We look for the biaxial strain in the (0001) plane that brings the volume per atom of Nb3WTeSe7 (P3m1) to 21.293 Å³, within 0.050 Å³, using PBE+D3(BJ) calculations in VASP 6.6.1. Runs are possible only at the following settings: -1.5, -0.75, 0, +0.75 and +1.5 %.

First run: 0 %, giving 21.413 Å³.

−0.75 % is chosen next, because the value is too high and stretching a crystal usually gives it more volume. It gives 21.146 Å³. Result: no setting qualifies. The neighbours −0.75 % and 0 % bracket 21.293 Å³ without reaching the tolerance. 0 % is nearer, with 21.413 Å³. On a straight line between them, 21.293 Å³ is reached at about −0.34 %.